For Ge4Te3Se (C2/m), we seek the pressure that yields a lattice parameter a of 13.14 Å to within 0.02 Å, by means of PBEsol calculations in GPAW 26.7.0. The search is restricted to the discrete settings 0, 2, 4 and 8 GPa.

An initial run at 2 GPa yields 13.48 Å. The present value is too high. Because pressure usually shortens the lattice parameters, the appropriate next setting is 4 GPa, and this yields 13.38 Å.

A linear estimate from the two latest runs gives approximately 8.8 GPa. Running at the nearest available setting, 8 GPa, yields 13.14 Å. Agreement with 13.14 Å is thus achieved within the tolerance, concluding the search after three runs.